Among 12 crystals that contain aluminium, one with a minimum direct gap of 2.2 eV within 0.2 eV is the goal. We compute the minimum direct gap candidate by candidate with HSE06@PBE in GPAW 26.7.0. All calculations start from structures that PBE had already relaxed.

The known mean atomic mass of the candidates is collected in the following table.

```
candidate               mean atomic mass (u)
HfAl2SnO6 (P4/mmm)                        45
Al4Sb3As (P-43m)                          69
AlHO2 (Pmn2_1)                            15
NbAlO4 (C2/m)                             31
AlGa2TlP4 (Pm)                            62
LuYAl2O6 (R32)                            41
GaAlP2 (Pmc2_1)                           40
BaAlSiH (P3m1)                            48
CaAl4PbTe8 (P422)                         98
Sr4TaNbAl2O12 (I4/mmm)                    44
AlInCdO4 (Imma)                           45
CsAlTeSe (Fmmm)                           92
```

For crystals that contain aluminium, earlier results link a higher mean atomic mass to a smaller minimum direct gap in most cases, and the search relies on this link.

First in line is LuYAl2O6, with a calculated minimum direct gap of 7.1 eV. Too high, so we pick a crystal with a higher mean atomic mass. The choice is CaAl4PbTe8, at 98 u, which gives 2.2 eV. With this result, the search has found the crystal it looks for.